Share of Ca replaced by Mg as a route to a target mean nearest-neighbour distance in CaF2 (fluorite)

The question here is the share of Ca replaced by Mg at which CaF2 (fluorite) attains a mean nearest-neighbour distance of 2.25 Å, within 0.01 Å, and it is answered by calculations with PBE in VASP. Runs could be performed at 0, 25, 50, 75 and 100 % and at no other settings.

Starting at 0 %, the value obtained is 2.39 Å. With the first run placed at the extreme end of the range and its result too high, the search could only move in one direction. 25 % was therefore tried next, giving 2.28 Å. Continuing in the same direction to 50 % gives 2.25 Å, since the last step did not go far enough. Since this is within the tolerance of the target value, the search was complete after three runs.